# Screening of crystals that contain manganese for a target degree of spin polarisation near the Fermi level

A search is made among 13 crystals that contain manganese for a degree of spin polarisation near the Fermi level of 47.53 %, within 4.00 %. One candidate at a time is calculated, with LDA in Quantum ESPRESSO 7.5. A separate PBEsol relaxation preceded these calculations. Each candidate's mean atomic mass is known from the start. The values are as follows.

| candidate | structure | mean atomic mass (u) |
|---|---|---|
| MnNi2Pt3Ru2 | Cmmm | 119.96 |
| Mn2Ni4PdPt | Pmmm | 80.77 |
| LaMnAg2 | P4/mmm | 102.40 |
| Mn3Zn5Ag2 | P4/mmm | 70.75 |
| Mn2NiPdSb2 | R3m | 86.42 |
| Mn2NiPt | P4/mmm | 90.91 |
| Mn4Co2SiGe | P-4m2 | 54.79 |
| ScMnO3 | P6_3/mmc | 29.58 |
| Sc2MnFeSi2 | P-4m2 | 42.81 |
| MnZn3 | Cu3Au type | 62.77 |
| MnSbO3 | P6_3/mmc | 44.94 |
| MnFe3 | R-3m | 55.62 |
| Mn2NiAuSb2 | R3m | 101.51 |

Previous results for crystals that contain manganese indicate that a higher mean atomic mass mostly comes with a lower degree of spin polarisation near the Fermi level. Candidates were chosen with this in mind.

First candidate: Mn2NiPt. Result: 9.63 %.

Too low. Next comes MnFe3, whose mean atomic mass is lower (55.62 u). Result: 45.57 %.

The target of 47.53 % is met by this crystal. The search is complete after two runs.